Exercise: searching crystals that contain copper for a wanted elastic constant C11

We have 8 crystals that contain copper. We look for one with an elastic constant C11 of 216.10 GPa, within 6.00 GPa. Each candidate is calculated separately with PET-OMat-S, using UPET. Each candidate's formation energy is known from earlier calculations and is shown in the table.

| candidate | formation energy (eV/atom) |
|---|---|
| PrCu3C2 (P6/mmm) | 0.632 |
| Al6Cu2Pt (P-3m1) | -0.421 |
| Al2CuAsTe2 (I-4m2) | -0.379 |
| CoCu4AgSn2 (R3m) | 0.101 |
| Co4Ni3Cu (P-4m2) | 0.034 |
| Ni2Cu2Ru (I4/mmm) | 0.180 |
| MgCu2SiS4 (I-42m) | -0.715 |
| MnNi2Cu2 (I4/mmm) | 0.092 |

To choose, we look at earlier results for crystals that contain copper. There, a higher elastic constant C11 mostly goes with a higher formation energy. The first candidate is CoCu4AgSn2. Its elastic constant C11 comes out as 164.03 GPa. The value falls short of the target. Next is PrCu3C2, with a higher formation energy, namely 0.632 eV/atom. The calculation gives 215.41 GPa. The search ends here, since this crystal is the one we looked for.